To find the biaxial strain in the (010) plane that gives ZrTaC2 (Pmm2) a density of 9.809 g/cm³ (within 0.010 g/cm³), I ran MACE with MACE-MPA-0 at several settings. Keep in mind that the settings are limited to -1, -0.5, 0, +0.5 and +1 %.

The first run, at -0.5 %, gave 9.866 g/cm³.
We are too high at this point. It is known that stretching a crystal usually lowers its density. That points to +0.5 %, which gives 9.749 g/cm³.
From the last two runs, a linear estimate gives roughly -0.01 %. So I ran 0 %, the nearest setting. That gave 9.808 g/cm³.
This lies within the tolerance of the target. The search took three runs.